We look for a crystal among 14 crystals that contain gallium with a minimum direct gap of 2.00 eV, to within 0.20 eV. Each candidate is calculated separately, using r2SCAN+D3(BJ) in GPAW. The relaxation of the structures was carried out with PBE, before the calculations reported here. For every candidate, the mean atomic mass is known beforehand and given below.

<table>
<tr><th>candidate</th><th>structure</th><th>mean atomic mass (u)</th></tr>
<tr><td>GaBiO4</td><td>P3_121</td><td>57.1</td></tr>
<tr><td>GaAlP2</td><td>P-4m2</td><td>39.7</td></tr>
<tr><td>GaPO4</td><td>P3_121</td><td>27.4</td></tr>
<tr><td>ZnGa4CdO8</td><td>C2/m</td><td>41.8</td></tr>
<tr><td>GaIn2As2P</td><td>I-4m2</td><td>80.0</td></tr>
<tr><td>AlGa5As6</td><td>C222</td><td>68.8</td></tr>
<tr><td>GaInAsP</td><td>P3m1</td><td>72.6</td></tr>
<tr><td>AlGa2InO6</td><td>R3</td><td>37.7</td></tr>
<tr><td>BaLiGaF6</td><td>P312</td><td>36.4</td></tr>
<tr><td>GaBiO3</td><td>R-3c</td><td>65.3</td></tr>
<tr><td>GaInP2</td><td>P-4m2</td><td>61.6</td></tr>
<tr><td>Ga3AsP2</td><td>Imm2</td><td>57.7</td></tr>
<tr><td>GaBSbAs</td><td>R3m</td><td>69.3</td></tr>
<tr><td>GaN</td><td>zinc blende</td><td>41.9</td></tr>
</table>

For crystals that contain gallium, earlier results suggest that the minimum direct gap is mostly smaller when the mean atomic mass is higher. The choice of candidates follows this trend.

The first candidate is AlGa2InO6, and its minimum direct gap comes out as 3.11 eV.

Too high, so we choose a higher mean atomic mass. The next candidate is GaN (41.9 u), which gives 2.10 eV.

This crystal therefore meets the target of 2.00 eV, and the search is complete after two runs.